# Matching a target Young's modulus within crystals of space group R-3m that contain antimony

I want to find which of 8 crystals of space group R-3m that contain antimony has a Young's modulus of 62.0 GPa, within 1.0 GPa. I calculate the Young's modulus one candidate at a time with PET-OMAD-S in UPET.

I list the mean nearest-neighbour distance of each candidate here, as known from earlier calculations.

| candidate | mean nearest-neighbour distance (Å) |
|---|---|
| Mg4GaSb | 2.742 |
| Mg4AlSb | 2.804 |
| Mg4TlSb | 2.847 |
| AlIn4Sb4As | 2.899 |
| NaAg4Sb2 | 2.858 |
| MgHfSb2 | 2.907 |
| B6Sb | 1.808 |
| Ca2SbI | 3.141 |

I rely on a trend seen in earlier results for crystals of space group R-3m that contain antimony: those with a larger mean nearest-neighbour distance mostly have a lower Young's modulus.

1. I start with NaAg4Sb2, which gives 36.8 GPa.
2. The result is too low. Next is Mg4AlSb, whose mean nearest-neighbour distance is smaller at 2.804 Å, and it gives 62.3 GPa.

So this is the one, found after two runs.